Target: a mean nearest-neighbour distance of 2.749 Å for AlSb (zinc blende), within 0.005 Å, set by share of Al replaced by In. Runs use PBE in SIESTA. The accessible settings are limited to 0, 25, 50 and 75 %.

The first run, at 0 %, gives 2.707 Å. With the first run at an extreme setting giving too low a value, the search can continue on one side only. It continues with 25 %, which gives 2.734 Å. The last two runs, joined by a straight line, reach the target at about 39 %. The run at 50 %, the nearest setting, yields 2.760 Å. The search ends without a match. Settings 25 % and 50 % are neighbours whose results bracket 2.749 Å, yet both fall outside the tolerance. Closest is 50 %, at 2.760 Å, and a straight line between the two results meets the target near 39 %.